### Finding the thickness of a film with (110) faces at which ZnSe (zinc blende) reaches a given band gap

At what thickness of a film with (110) faces does the band gap of ZnSe (zinc blende) reach 1.925 eV, to within 0.010 eV? We answer this with calculations using PBEsol in SIESTA 5.4.2. The setting cannot be varied freely here, because results can be obtained at 6.1, 8.1, 10.1 and 12.2 Å and at no other values.

At 10.1 Å, the starting point, the result is 2.001 eV. We are above the target and do not yet know the direction to move in, so we calculate at 12.2 Å as well and get 1.919 eV. This falls within the tolerance, and with it the search ends after two runs in all.